WMo3Te8 (Imm2): finding the biaxial strain in the (010) plane that gives a chosen minimum direct gap

Which biaxial strain in the (010) plane puts the minimum direct gap of WMo3Te8 (Imm2) at 1.44 eV, within 0.01 eV? Calculations with r2SCANh in VASP 6.6.1 settle it. Geometries come from an earlier relaxation with r2SCAN+rVV10. Runs are only available at -0.75, 0, +0.75 and +1.5 %.

The first run, at +1.5 %, gives 1.32 eV. The value from the first run, at the edge of the available settings, is too low. That leaves one direction only, and 0 % gives 1.45 eV. This is within the tolerance, and the search is done.